Among 9 crystals that contain chromium, I looked for one with an effective hole mass of 1.1 mₑ to within 0.1 mₑ, running r2SCAN+rVV10 in VASP 6.6.1 on one candidate after the other.

For each candidate, the band gap from earlier calculations is as follows.

```
candidate  structure  band gap (eV)
CrHg2O4         C2/c          0.808
Cr2SCl2O        Pmm2          0.955
CrCoS2Br2     P2_1/m          0.434
CrSb2F12         P-1          0.531
CrCl3            R-3          2.352
CrMoO6          Amm2          1.618
CrSiS3           R-3          1.209
CrClO           Pmmn          1.450
CrWO6           Amm2          1.203
```

Earlier results for crystals that contain chromium show that those with a larger band gap mostly have a larger effective hole mass. That guides the choice of the next candidate.

I started with CrCl3 and got an effective hole mass of 2.8 mₑ. To bring the value down, the next candidate has a smaller band gap: CrClO (1.450 eV). The result is 1.1 mₑ. This is close enough to 1.1 mₑ, and the search ends here after two runs.